To establish the share of P replaced by Sb at which the mean nearest-neighbour distance of B2PN (P3m1) equaled 1.79 Å to within 0.01 Å, a series of r2SCAN+SOC calculations was run in the unnamed code. Only the settings 0, 33.3, 66.7 and 100 % were available for the calculations.

A first calculation was performed at 33.3 % and yielded 1.73 Å. The first value was too low. To find the direction of change, a run at 100 % was added, yielding 1.79 Å. The result was accordingly accepted as matching the target of 1.79 Å, and the search was stopped.